Using PET-OMAD-S in UPET, runs at several settings of pressure are made until the change in volume per atom of GaCu3N (Pm-3m) lies within 0.2 % of -5.1 %. Runs can be done only at 2.5, 5, 7.5 and 10 GPa.

At 10 GPa, the first run gives -6.4 %. Result of the first run: too low, at an extreme setting. That leaves the settings on one side only. Next: 5 GPa, which gives -3.5 %. By a linear estimate from the last two runs, the target lies near 7.8 GPa. The closest setting available, 7.5 GPa, gives -5.0 %. This is within the tolerance, so the search ends here.

Each run mentioned above appears in the following table, in the order it was made.

| pressure (GPa) | change in volume (%) |
|---|---|
| 10 | -6.4 |
| 5 | -3.5 |
| 7.5 | -5.0 |